# Locating the strain along [010] under uniaxial stress that gives RbAgAu6S4 (Cm) a chosen transverse strain

The aim is to find the strain along [010] under uniaxial stress at which the transverse strain of RbAgAu6S4 (Cm) reaches 0.26 %, to within 0.08 %. Calculations with PET-OMat-S in UPET are used for this. The choice of setting is confined to -2, -1, +1 and +2 %.

Starting at -2 % gives 0.44 %. Current value: too high. As a crystal that is stretched in one direction usually shrinks across it, the search turns to +1 %, which returns -0.32 %.

By a linear estimate the target lies at about -1.3 %. The nearest setting is -1 %, and it returns 0.23 %. That is close enough to 0.26 %, and the search finishes here.